### Search over pressure for a given maximum zone-centre phonon frequency without LO shift in NaN3 (R-3m)

Calculations with PET-OMat-S in UPET serve to determine the pressure at which NaN3 (R-3m) reaches a maximum zone-centre phonon frequency without LO shift of 2262.2 cm⁻¹, within 10.0 cm⁻¹. Calculations can be carried out only at the following settings: 0, 3, 6 and 9 GPa.

Starting at 0 GPa, the result is 2233.6 cm⁻¹.

With the first run at the end of the available range and its result too low, all remaining candidates lie on one side. 6 GPa is tried next and gives 2324.7 cm⁻¹.

Using a straight line through the last two runs, the estimate is about 1.9 GPa. The nearest setting, 3 GPa, yields 2283.3 cm⁻¹.

Between the neighbouring settings 0 GPa and 3 GPa lies the target of 2262.2 cm⁻¹, but neither result is within the tolerance. The nearest result belongs to 3 GPa, at 2283.3 cm⁻¹. Interpolating linearly between the two gives about 1.7 GPa as the point where the target would be reached.